Adjusting share of O replaced by S to set the volume per atom of WMoO4 (Cmmm)

Objective: find the share of O replaced by S at which the volume per atom of WMoO4 (Cmmm) reaches 12.54 Å³ within 0.40 Å³. Each run is a PET-MAD-S 1.6 calculation in UPET. Runs are available only at the following settings: 0, 25, 50, 75 and 100 %.

Starting at 0 %, the result is 10.99 Å³. First run: boundary setting, value too low. Consequently only one direction is open. The next run, with 25 %, returns 12.76 Å³.

This meets the target within the tolerance, which concludes the search. Between the calculated points, 12.54 Å³ would be reached near 21.9 %, as obtained by interpolation.